A screen of crystals of four elements by effective hole mass

Among 15 crystals of four elements, the search looks for one with an effective hole mass of 1.556 mₑ (within 0.060 mₑ). Each candidate is calculated separately with MS2 in VASP 6.6.1. The geometries were not relaxed with the method used for the values here, but with PBE.

Previous calculations provide the band gap of each candidate. They are summarised in the table below.

```
candidate	structure	band gap (eV)
Lu4Al3GaO12	R3	4.1
ZnHgSiSe4	I-4	1.5
Ti2GePbO6	I4mm	2.0
Ge2CSO	Cc	1.8
Hf2SiGeO8	I-4	4.7
Ba2TaAlO6	P4/mmm	1.0
Mg4SiGeO8	P3m1	4.1
Cs4HfSnI12	R-3m	1.0
LuTaPb2O6	R3	1.8
ScAlIn2N4	P4mm	0.6
ZnHgSiS4	I-4	2.0
TiSiSn2O8	Immm	2.1
TaNbAl2O8	C2/m	1.8
Mg2Zn5CdSe8	R3m	1.4
ZrHf2TiO8	Cmm2	2.9
```

Within crystals of four elements, previous results show a link between the two properties: a larger band gap mostly means a larger effective hole mass. The next candidate is chosen with this in mind.

The search begins with ZnHgSiS4, which gives 0.823 mₑ.

Too low, so the next choice is ZrHf2TiO8, whose band gap is larger (2.9 eV). The result is 2.063 mₑ.

A linear estimate from the last two results places the target near a band gap of 2.5 eV. The closest remaining candidate is TiSiSn2O8, at 2.1 eV. It gives 1.591 mₑ.

This crystal meets the target of 1.556 mₑ, which ends the search.